The question was at which share of Zn replaced by Mg the density of ZnCl2 (Pna2_1) comes to 1.9 g/cm³, within 0.1 g/cm³. We answered it with r2SCAN calculations in VASP. The calculations are limited to 0, 25, 50, 75 and 100 %.

The starting point was 75 %, which gave 2.1 g/cm³. The result exceeded the target. A second run at 50 % was needed to see which way to move, and it gave 2.4 g/cm³. The last two runs define a straight line that meets the target at roughly 92 %. The nearest setting we could use was 100 %, and it gave 1.9 g/cm³. This meets the tolerance. In total, the search required three runs.